**Which biaxial strain in the (010) plane gives Si3Ge3N8 (C2) the volume per atom we want?**

At which biaxial strain in the (010) plane does the volume per atom of Si3Ge3N8 (C2) reach 10.735 Å³, within 0.020 Å³? We answer this with PET-OMat-S calculations in UPET 0.3.1. Keep in mind that runs exist for -2, -1, 0, +1 and +2 % only.

The first run, at 0 %, gives 10.671 Å³.

At this point the result is too low, and stretching a crystal usually gives it more volume. The search therefore continues with +2 %, which yields 10.885 Å³.

Fitting a straight line through the last two runs gives about +0.6 % for the target. The next run is therefore at +1 %, the nearest available setting, and gives 10.780 Å³.

The target of 10.735 Å³ sits between the results for 0 % and +1 %, but no setting lies between these two, and neither result is within the tolerance. The closest is +1 %, with 10.780 Å³. A straight line through both results hits the target at about +0.6 %.